This section determines the pressure at which the maximum zone-centre phonon frequency without LO shift of In2SeS (P6_3mc) reaches 283.07 cm⁻¹, within 1.00 cm⁻¹. The answer is obtained from PET-OMat-S+D3(BJ) calculations in UPET. The available runs are restricted to the settings 0, 1, 2 and 4 GPa.

The first run, at 0 GPa, gives 269.06 cm⁻¹.

Because the initial run was made at the extreme setting and its value was too low, the search could continue in one direction only. At 1 GPa the value is 275.42 cm⁻¹.

From the last two runs, a linear estimate puts the target at approximately 2.2 GPa. The next run is therefore at 2 GPa, the nearest setting available, and gives 282.85 cm⁻¹.

This meets the target within the tolerance, and the search is concluded.